Target formation energy among crystals that contain boron

The aim is to find, among 14 crystals that contain boron, a crystal whose formation energy is 1.01 eV/atom within 0.08 eV/atom. Each candidate is calculated in turn with PBE+D3(BJ) in VASP. The table gives the known mean atomic mass for every candidate.

```
candidate  structure  mean atomic mass (u)
AlB6N7          Fmm2                    14
B2SbAs3        P-6m2                    61
Ga3B3PN5        P3m1                    29
Al2B4PN5        Amm2                    17
AlB5Sb6        P-62m                    68
ScB5N6           R32                    15
BSbN2             R3                    40
B4AsN3          Imm2                    20
Al3B5As8          Pm                    46
AlB3N4         P-6m2                    14
AlBSb2         P-6m2                    70
InB2As3        P-3m1                    60
ScB5N6         P-62m                    15
YGa2B3N6        P3m1                    29
```

Earlier results for crystals that contain boron show that those with a higher mean atomic mass mostly have a higher formation energy. This guides the choice among the candidates.

For Ga3B3PN5, the first candidate, the formation energy is −0.41 eV/atom. This result is too low, so the next candidate should have a higher mean atomic mass. It is AlBSb2, with a mean atomic mass of 70 u, and gives 1.05 eV/atom. The result agrees with the target of 1.01 eV/atom within the tolerance. This crystal is the one looked for.